The task is to find the strain along [100] under uniaxial stress that brings the transverse strain of Ga2O3 (C2/m) to -0.38 %, within 0.07 %. Each run is a CHGNet 0.3.0 calculation in the chgnet package. Only the settings -2, -1, +1 and +2 % are open to us.

The starting point is +2 %. There the value is -0.68 %. At this point the value is too low. A known fact helps here: a crystal that is stretched in one direction usually shrinks across it. It points the search toward +1 %. The value for +1 % is -0.35 %. The target was -0.38 %. This result lies within the tolerance, so we stop after two runs. Exactly -0.38 % would correspond to about +1.09 %, interpolated between the runs.